Searching crystals that contain boron for a chosen electronic permittivity

One by one, 9 crystals that contain boron are calculated with PBE+D3(BJ) in VASP 6.6.1, with the goal of finding an electronic permittivity of 5.8 within 0.3.

For each candidate, the table below lists the minimum direct gap obtained in earlier calculations.

| candidate | structure | minimum direct gap (eV) |
|---|---|---|
| AlB2PN2 | Cm | 1.9 |
| MgB2Cl8 | P-3m1 | 3.5 |
| BN | wurtzite | 8.3 |
| BP | zinc blende | 3.4 |
| BSb | zinc blende | 2.7 |
| MgB2H8 | P-3m1 | 4.8 |
| MgB2Br8 | P-3m1 | 2.1 |
| AlBPN | R3m | 1.7 |
| MgB2F8 | P-3m1 | 8.3 |

Earlier results give a useful pointer here: among crystals that contain boron, those with a larger minimum direct gap tend, in most cases, to have a lower electronic permittivity.

The search starts with MgB2Br8, whose electronic permittivity is found to be 3.6. This is too low, so a crystal with a smaller minimum direct gap is chosen next: AlBPN, with a minimum direct gap of 1.7 eV. It gives 7.2. Drawing a straight line through the two most recent results, the target corresponds to a minimum direct gap of roughly 1.9 eV. Of the candidates left, AlB2PN2 (1.9 eV) is nearest, and its result is 5.9. This crystal is therefore the one being looked for, and the search stops.